Find, with MACE-MPA-0+D3(BJ) in MACE, the biaxial strain in the (100) plane that gives In4Te3S3 (Cm) a volume per atom of 26.161 Å³ within 0.040 Å³. Only the settings -3, -2, -1 and 0 % are available for runs.

First, at 0 %, the result is 26.440 Å³. Because stretching a crystal usually gives it more volume, a value that is too high calls for -2 %. Result: 25.904 Å³. Drawing a straight line through the last two results gives roughly -1.0 %. The closest setting, -1 %, yields 26.185 Å³. The result is close enough to 26.161 Å³, so the search is complete after three runs.